This search looks for a crystal with a maximum zone-centre phonon frequency without LO shift of 333.2 cm⁻¹, within 10.0 cm⁻¹, among 10 crystals of space group P-3m1. Each candidate is calculated separately with PET-OMat-S as implemented in UPET.

The table below lists the volume per atom of each candidate, taken from earlier calculations.

| candidate | volume per atom (Å³) |
|---|---|
| In3Ni2 | 18.2 |
| ScAuTe2 | 26.1 |
| Al6Co3AgIr2 | 13.2 |
| Al3Co2 | 13.7 |
| Al3Pd2 | 16.3 |
| ZrV2N3 | 9.9 |
| CaGa2H2 | 14.4 |
| Ni3PdSi2 | 11.9 |
| KEuPt2As2 | 25.0 |
| CuPd3Sn4 | 20.4 |

Among crystals of space group P-3m1, a larger volume per atom has in earlier results mostly gone with a lower maximum zone-centre phonon frequency without LO shift, and the choice is made accordingly.

Starting with KEuPt2As2, the calculated maximum zone-centre phonon frequency without LO shift is 210.9 cm⁻¹.

As the result lies below the target, CuPd3Sn4 is chosen next for its smaller volume per atom of 20.4 Å³. It yields 200.9 cm⁻¹.

The value for CuPd3Sn4 runs counter to the rule of thumb and moves away from the target. Factors other than the volume per atom evidently contribute, and further candidates are examined. Since the value falls short of the target, the search moves to a smaller volume per atom and takes In3Ni2 (18.2 Å³). Its result is 208.9 cm⁻¹.

This is below the target, so a crystal with a smaller volume per atom is taken next: Al3Pd2, with a volume per atom of 16.3 Å³. It gives 324.9 cm⁻¹.

With this result the target of 333.2 cm⁻¹ is met within the tolerance, and the search among the crystals ends here.